Calculations with MACE-MPA-0 in MACE were used to find the pressure at which the volume per atom of MgCdNF (P3m1) is 14.967 Å³, within 0.060 Å³. Only 0, 1.5, 3 and 6 GPa can be run, and nothing in between.

First run, at 1.5 GPa: 15.822 Å³. Current result: too high. Pressure lowers the volume per atom, so the correction points one way, and 3 GPa is the next run. It gives 15.506 Å³. From a linear estimate the target lies at about 5.6 GPa, so next is 6 GPa, the closest available. It gives 14.930 Å³. That is close enough to 14.967 Å³ to be within the tolerance, so no further runs are needed.

Below is the complete record of runs, in chronological order.

```
pressure (GPa)	volume per atom (Å³)
1.5	15.822
3	15.506
6	14.930
```